**Matching a prescribed minimum direct gap within crystals of two elements**

Which of 11 crystals of two elements has a minimum direct gap of 1.0 eV, to within 0.2 eV? The minimum direct gap is obtained candidate by candidate from WC calculations in GPAW 26.7.0. The calculations start from structures that had already been relaxed with PBEsol.

The following table gives the known mean atomic mass of every candidate.

\begin{tabular}{lrr}
\hline
candidate & structure & mean atomic mass (u) \\
\hline
Ge3N4 & P31c & 39 \\
ZrO2 & fluorite & 41 \\
BaS3 & P-42\_1m & 58 \\
Na2O & Pn-3m & 21 \\
SiO2 & P3\_121 & 20 \\
Bi2Se3 & Pnma & 131 \\
SnO2 & rutile & 50 \\
SiO2 & P4\_12\_12 & 20 \\
TiO2 & P3\_221 & 27 \\
Si2Sn & I-4m2 & 58 \\
ZnO & rock salt & 41 \\
\hline
\end{tabular}

Earlier results for crystals of two elements show that those with a higher mean atomic mass mostly have a smaller minimum direct gap. This trend guides the choice of candidates.

1. Calculated first, Ge3N4 has a minimum direct gap of 2.2 eV.
2. The value lies above the target. The search therefore moves to Si2Sn, with a higher mean atomic mass of 58 u, and obtains 0.3 eV.
3. A straight line through the last two results places the target at a mean atomic mass of about 51 u. Of the remaining candidates, SnO2 comes closest (50 u) and gives 0.9 eV.

This crystal is therefore the one sought, and the search ends.